The target is a transverse speed of sound of 2.4 km/s, with a tolerance of 0.1 km/s. There are 8 crystals of space group I4/mmm to choose from. We calculate them one at a time, with PET-OMAD-S in UPET. We already know the mean nearest-neighbour distance for every candidate from earlier calculations. Here they are.

| candidate | mean nearest-neighbour distance (Å) |
|---|---|
| Ta2NbC3 | 2.203 |
| LaCo2Si2 | 2.425 |
| LaIr2Si2 | 2.560 |
| AuPdSn | 2.742 |
| K2Na3Cl5 | 2.815 |
| LaRh2Si2 | 2.547 |
| MoSi2 | 2.590 |
| Nb4CN2 | 2.147 |

Earlier work on crystals of space group I4/mmm gives us a hint. If the mean nearest-neighbour distance is larger, the transverse speed of sound is mostly lower. We follow this hint when choosing.

Our first choice is MoSi2. For it we obtain 5.0 km/s. This result is too high. So we pick a crystal with a larger mean nearest-neighbour distance. We choose K2Na3Cl5, whose mean nearest-neighbour distance is 2.815 Å. It gives 2.4 km/s. Here we have found the crystal we were looking for. No more candidates need checking.